## Pressure needed for a given mean nearest-neighbour distance in CaMg2As2 (P-3m1)

For CaMg2As2 (P-3m1), the aim is to locate the pressure at which the mean nearest-neighbour distance equals 2.69 Å within 0.01 Å. The runs below were done with PET-OMat-S in UPET 0.3.1. Calculations for this entry are available only at 0, 1, 2, 3 and 4 GPa.

The search begins at 0 GPa, where the result is 2.75 Å.

The value so far is too high, and since pressure usually brings the atoms closer together, the next setting to try is 1 GPa, which gives 2.73 Å.

Taking a straight line through the previous two runs, the target falls at about 3.0 GPa, and the closest setting that can be used, 3 GPa, produces 2.71 Å.

A linear estimate from the last two results puts the target near 5.0 GPa, so the next run is at 4 GPa, the closest setting available, and gives 2.69 Å.

The value is close enough to the target of 2.69 Å, which ends the search after four runs.